### A worked example: pressure and the Fermi velocity of NiAu3 (Cu3Au type)

Here we search for one setting. What pressure brings the Fermi velocity of NiAu3 (Cu3Au type) to 4.50 ×10⁵ m/s? We accept any result within 0.03 ×10⁵ m/s. The runs use VASP with PBE. We can only run the calculation at a fixed set of settings. These are 0, 2, 4, 6 and 8 GPa.

The first run is at 0 GPa. It gives 4.37 ×10⁵ m/s. We started at the extreme setting. The value was too low. So we can only move in one direction, and 2 GPa comes next. It gives 4.50 ×10⁵ m/s. That meets the tolerance. No further runs are needed.